# Search among crystals that contain indium for a given band gap

Sought: a crystal, out of 11 crystals that contain indium, whose band gap is within 0.1 eV of 2.2 eV. Method: HSEsol. Program: the unnamed code. One candidate per run. Structures: relaxed with PBE prior to the calculations reported here. For all candidates the mean atomic mass is available in advance, as listed below.

| candidate | mean atomic mass (u) |
|---|---|
| In2CdO4 (spinel) | 58 |
| AlGa2In2As5 (R3m) | 77 |
| GaIn2P3 (Imm2) | 65 |
| ScAl2In3N6 (P31m) | 44 |
| Al3Ga2InAs6 (P1) | 65 |
| Cs2InTlCl6 (Fm-3m) | 80 |
| KIn2AgSe4 (I-4) | 87 |
| GaIn3P4 (Cm) | 67 |
| InGaZnO4 (R3m) | 45 |
| GaInCdSe4 (I-4) | 88 |
| In2SbP (R3m) | 96 |

The selection uses a trend seen in earlier results for crystals that contain indium: a higher mean atomic mass mostly comes with a smaller band gap. GaIn2P3 is taken first. Result: 1.4 eV. Below target, so the next choice is InGaZnO4, with a lower mean atomic mass of 45 u. It yields 2.7 eV. The straight line through the two latest results reaches the target near a mean atomic mass of 53 u. The nearest candidate left is In2CdO4, at 58 u, which gives 2.2 eV. This crystal satisfies the tolerance for the target value 2.2 eV, which ends the search after three runs.